# Target band gap of PtSeS (single layer) and the corresponding biaxial strain in its plane

Calculations with PBEsol in GPAW were used to find the biaxial strain in its plane at which PtSeS (single layer) attains a band gap of 1.36 eV, within 0.02 eV. Only the values 0, +1.2, +2.4 and +4.8 % can be sampled in the calculations.

The search was begun at 0 %, where 1.49 eV was obtained. Since the first run, at the outermost setting, gave too high a value, only one direction was left open. Accordingly, +2.4 % was examined next, and 1.35 eV was obtained. The target of 1.36 eV was thus met within the tolerance, and no further runs were made.